At which pressure does SiGeO4 (Ima2) attain a band gap of 6.027 eV, within 0.010 eV? The question was addressed by a series of HSE06@PBE calculations in GPAW 26.7.0. The geometries were taken from an earlier relaxation with PBE. Of all conceivable settings, runs are possible only at 0, 1.5, 3 and 6 GPa.

The first run, at 0 GPa, gave 5.834 eV. A value that was too low was obtained with the first run, which used an extreme setting. Settings on one side only are left to be tried. 1.5 GPa was run next and yielded 5.878 eV. Joining the last two results by a straight line puts the target at roughly 6.6 GPa. At 6 GPa, the nearest available setting, the result was 6.030 eV. The target of 6.027 eV is thereby met within the tolerance, and the search was stopped.